## Screening crystals of three elements by minimum direct gap

Which crystal, of 10 crystals of three elements, reaches a minimum direct gap of 4.3 eV, within 0.2 eV? Candidates are calculated singly with LDA in GPAW 26.7.0. Atomic positions and cells were first relaxed with r2SCAN. Known mean atomic mass of the candidates:

| candidate | mean atomic mass (u) |
|---|---|
| NaNbO3 (P4/mbm) | 33 |
| MgTiS3 (P1) | 34 |
| Al4SbAs3 (Amm2) | 57 |
| SiGeO4 (Pmmm) | 27 |
| Ga3AlAs4 (P3m1) | 67 |
| Ba2SeS (R-3m) | 96 |
| Si3CO8 (P3m1) | 19 |
| ZnBeTe2 (Pmc2_1) | 82 |
| Al3Sb2As (Imm2) | 67 |
| AlBiO3 (I4/mcm) | 57 |

Among crystals of three elements, a higher mean atomic mass has mostly gone with a smaller minimum direct gap in earlier results. The choice follows this trend.

The search starts with Ga3AlAs4, which gives 0.5 eV.

Below the target. Si3CO8 has a lower mean atomic mass, 19 u, and gives 5.1 eV.

The last two results, joined by a straight line, reach the target at a mean atomic mass of about 27 u. Of those left, SiGeO4 (27 u) is closest. It gives 3.1 eV.

The search ends here without a match. Going by the results so far and the search rule, the wanted crystal should have a mean atomic mass between 19 u and 27 u. None of the untried candidates falls in that range. The closest result was that of Si3CO8, at 5.1 eV.